A crystal with a formation energy of -1.37 eV/atom, within 0.10 eV/atom, was searched for among 12 crystals that contain hafnium. To this end, the formation energy was computed with Quantum ESPRESSO 7.5, using PBEsol, for one candidate at a time.

The mean atomic mass of each candidate, which is already known, is listed in the following table.

| candidate | mean atomic mass (u) |
|---|---|
| BaZrHfPbO6 (I-4) | 71 |
| ZrHf2NbN4 (P-6m2) | 75 |
| HfNb (CsCl type) | 136 |
| SrHfBiSb (R3m) | 149 |
| Hf4CN2 (Cmme) | 108 |
| ZrHf2TiO8 (I-42m) | 52 |
| HfPtSi (half-Heusler) | 134 |
| ZrHfO4 (Pban) | 56 |
| ZrHfSe2O2 (Pmm2) | 77 |
| BaSrHfSnO6 (F-43m) | 62 |
| ZrHf3Ga2 (Fmm2) | 128 |
| HfW2Mo3N6 (P-3m1) | 77 |

Among crystals that contain hafnium, a higher mean atomic mass has been found in earlier results to go mostly with a higher formation energy, and the selection was guided accordingly.

1. The search was started with ZrHf2NbN4, giving -1.75 eV/atom.
2. As the value was too low, ZrHfSe2O2 was taken next because of its higher mean atomic mass of 77 u. A value of -2.22 eV/atom was obtained.
3. Contrary to expectation, the value obtained for ZrHfSe2O2 lies further from the target, showing that the mean atomic mass alone does not govern the outcome. The search was continued. A crystal with a higher mean atomic mass was required, since the result was too low. For Hf4CN2, with 108 u, the calculation yielded -1.42 eV/atom.

Since this result lies within the tolerance, the search was concluded with this crystal.